## Looking for the biaxial strain in the (11-20) plane that gives Zn6Cd2Se3S5 (P3m1) the wanted volume per atom

At which biaxial strain in the (11-20) plane does the volume per atom of Zn6Cd2Se3S5 (P3m1) come to 21.82 Å³, give or take 0.02 Å³? We answer this with PBEsol runs in VASP. The available settings are limited to 0, +0.5, +1 and +1.5 %, and the answer must be sought among these.

We started at 0 % and got 21.71 Å³. With the value too low and knowing that stretching a crystal usually gives it more volume, we step over to +0.5 %. That run gives 21.82 Å³. Close enough to 21.82 Å³, so we're done.